At which biaxial strain in the (001) plane does the longitudinal speed of sound of BaSe (rock salt) reach 3.65 km/s, within 0.01 km/s? This question is answered by calculations with PBEsol in Quantum ESPRESSO 7.5. The setup permits calculations at -2, -1, 0, +1 and +2 %, and no other values can be chosen.

Starting at +2 %, the value comes out as 3.58 km/s. An extreme setting was tried first. Its result falls short of the target, which leaves settings on one side only. Next: 0 %, with 3.73 km/s. A straight line through the last two runs reaches the target at about +1.1 %. The nearest available setting is +1 %, which gives 3.65 km/s. This agrees with the target of 3.65 km/s within the tolerance, which concludes the search after three runs.

The following table records each of the preceding runs, arranged in the order in which they were made.

```
strain (%)  longitudinal speed of sound (km/s)
2                                         3.58
0                                         3.73
1                                         3.65
```